# The elastic constant C11 of crystals of space group I-4 and the choice of a crystal

Calculations with MACE-MPA-0 in MACE 0.3.16 are used to find which of 10 crystals of space group I-4 has an elastic constant C11 of 60.0 GPa, within 10.0 GPa. They are made for one candidate at a time. Earlier calculations give the formation energy of every candidate. These values are collected in the following table.

| candidate | formation energy (eV/atom) |
|---|---|
| Cu4SiGeO8 | −1.27 |
| MgAg2SiO4 | −1.88 |
| Be2SiSnP4 | −0.31 |
| Ga4InSb4P | −0.18 |
| MgCdSi2P4 | −0.33 |
| Zn2InPN4 | −0.28 |
| Be2GeSnBi4 | 0.23 |
| ScHf2TaO8 | −3.48 |
| ScTa2AlO8 | −3.15 |
| LaTaSi2O8 | −3.00 |

Earlier results for crystals of space group I-4 show that those with a higher formation energy mostly have a lower elastic constant C11. This guides the choice of the next candidate.

For LaTaSi2O8, the first candidate, the calculation gives an elastic constant C11 of 309.0 GPa. To bring the value down, we move to a higher formation energy and take Ga4InSb4P, at −0.18 eV/atom. The calculation gives 77.6 GPa. A linear estimate from the last two results places the target near a formation energy of 0.03 eV/atom. The closest candidate left is Be2GeSnBi4, with 0.23 eV/atom. It yields 55.2 GPa. Since the result is within the tolerance, the search has found its crystal.